Searching among crystals that contain cadmium for a crystal with a chosen band gap

The aim is to find which of 8 crystals that contain cadmium has a band gap of 1.990 eV, within 0.080 eV, calculating one candidate at a time with LDA (VWN) in FLEUR. These results rest on structures relaxed earlier with PBEsol. The mean atomic mass is already known for each candidate and is listed below.

```
candidate    structure  mean atomic mass (u)
Ga2CdO4         spinel                  45.1
MgCdSeS           Pmm2                  61.9
MgCdTeS           P3m1                  74.1
CdSnS2            P3m1                  73.8
CdAl2O4         spinel                  32.9
HgCdSe2          P-4m2                 117.7
Cd3Ni       Cu3Au type                  99.0
CdSn2TeSe2          C2                 105.9
```

Guiding the choice is a rule from earlier results for crystals that contain cadmium: as mean atomic mass rises, band gap mostly falls. Starting with MgCdSeS, the calculation gives 1.463 eV. The value lies below the target. A candidate with a lower mean atomic mass is needed. Ga2CdO4, at 45.1 u, gives 1.692 eV. Since the result is too low, CdAl2O4 is chosen next for its lower mean atomic mass of 32.9 u, and it gives 2.720 eV. Closest so far is Ga2CdO4, at 1.692 eV. Based on the results and the search rule, the wanted mean atomic mass lies between 32.9 u and 45.1 u, but none of the candidates still untried falls there. The search is therefore closed without a match.